Among 12 crystals of space group Fm-3m that contain oxygen, we look for one whose bulk modulus comes to 164.19 GPa, allowing 2.00 GPa either way. We calculate the bulk modulus with MACE-MPA-0 in MACE, one crystal at a time.

Before we begin, it helps to look at the mean nearest-neighbour distance of each candidate. The values come from earlier calculations and are shown below.

| candidate | mean nearest-neighbour distance (Å) |
|---|---|
| BaNb2PbO6 | 2.24 |
| Sr2HfPbO6 | 2.25 |
| Sr2TiSnO6 | 2.15 |
| Ba2TiRuO6 | 2.18 |
| Sc6Al2O | 2.41 |
| Ca2AlSbO6 | 2.08 |
| Ba2NbBiO6 | 2.27 |
| SrCaRu2O6 | 2.14 |
| Sr2TiNbO6 | 2.16 |
| HfRuPb2O6 | 2.19 |
| Ba2ZrHfO6 | 2.28 |
| BaSn2PbO6 | 2.25 |

Earlier calculations on crystals of space group Fm-3m that contain oxygen show a trend that guides our choice: crystals of this kind with a larger mean nearest-neighbour distance mostly have a lower bulk modulus. We begin the search with Ba2ZrHfO6. The result is 154.36 GPa. Too low. So the next pick has a smaller mean nearest-neighbour distance. Sr2HfPbO6, with 2.25 Å, gives 143.54 GPa. The result for Sr2HfPbO6 does not follow the rule of thumb and moves away from the target. So we should not rely on the mean nearest-neighbour distance alone. The search continues. Since the value is too low, a crystal with a smaller mean nearest-neighbour distance is chosen next. This is HfRuPb2O6, with 2.19 Å, and it gives 165.01 GPa. Because this result is within the tolerance, this crystal is the one we were looking for.